The question considered here is which of 15 crystals of space group Cm has a band gap of 4.6 eV, within 0.1 eV. The band gap is calculated for one candidate at a time with LDA in VASP 6.6.1.

Listed below is the formation energy of each candidate, as found in earlier calculations.

\begin{tabular}{lr}
\hline
candidate & formation energy (eV/atom) \\
\hline
MoSiGe & -0.3925 \\
Cs2Zn2Sb2SeS5 & -0.8069 \\
SiGe9Sn2 & 0.0329 \\
MgZnO2 & -2.3621 \\
ScGaN2 & -1.3379 \\
Cs2Hg2Sb2Se3S3 & -0.5676 \\
Zn5CdTe3Se3 & -0.4897 \\
LiPSe2 & -0.5345 \\
Mg2TiSn3O10 & -2.5333 \\
Al3GaSbAs3 & -0.3427 \\
Y2HfSiO7 & -3.7304 \\
Al3In3Sb5P & -0.1371 \\
ScInN2 & -1.0835 \\
ZnCd2SeS2 & -0.6778 \\
HfSnSeS3 & -0.9856 \\
\hline
\end{tabular}

Among crystals of space group Cm, a higher formation energy has generally gone together with a smaller band gap in earlier results, and the search makes use of this.

HfSnSeS3 is calculated first and gives 0.0 eV.

As the result falls short of the target, the next candidate should have a lower formation energy. Y2HfSiO7, with −3.7304 eV/atom, gives 4.6 eV.

For Y2HfSiO7 the result, 4.6 eV, is within the required tolerance. The search is complete after two runs.